## Selection of a crystal with a target formation energy from crystals of two elements

Among 10 crystals of two elements, a crystal is sought whose formation energy equals -0.883 eV/atom to within 0.040 eV/atom. Candidates are calculated one after the other with PBE in CP2K. For each candidate, the mean nearest-neighbour distance has been obtained in earlier calculations. These values are as follows.

| candidate | mean nearest-neighbour distance (Å) |
|---|---|
| Ta3Al5 (Pmmm) | 2.77 |
| In2Bi (cubic Laves) | 3.35 |
| TaW3 (Ama2) | 2.63 |
| GaCd3 (R-3m) | 2.97 |
| MoP (rock salt) | 2.48 |
| Sc2O3 (C2/m) | 2.01 |
| Cd3Pb (R-3m) | 3.15 |
| AgPb (CsCl type) | 3.19 |
| Pt2Bi (P4/nmm) | 2.83 |
| CdO (zinc blende) | 2.24 |

For crystals of two elements, earlier results indicate that the formation energy is mostly higher where the mean nearest-neighbour distance is larger. The choice of the next candidate follows this.

1. A first calculation for TaW3 yields 0.044 eV/atom.
2. As the value exceeds the target, the next candidate is chosen with a smaller mean nearest-neighbour distance. This is Sc2O3 (2.01 Å), which yields -3.429 eV/atom.
3. A straight line through the last two results puts the target at a mean nearest-neighbour distance of about 2.46 Å. Of the remaining candidates, MoP comes nearest (2.48 Å), and it gives -0.003 eV/atom.
4. A straight line through the last two results puts the target at a mean nearest-neighbour distance of about 2.36 Å. CdO comes nearest among those left, at 2.24 Å. It gives -0.997 eV/atom.

The search ends here without a match. Taken together with the guiding rule, the results so far place the mean nearest-neighbour distance of the wanted crystal between 2.24 Å and 2.48 Å, yet none of the untried candidates falls in this interval. The closest result, obtained after four runs, was that of CdO, at -0.997 eV/atom.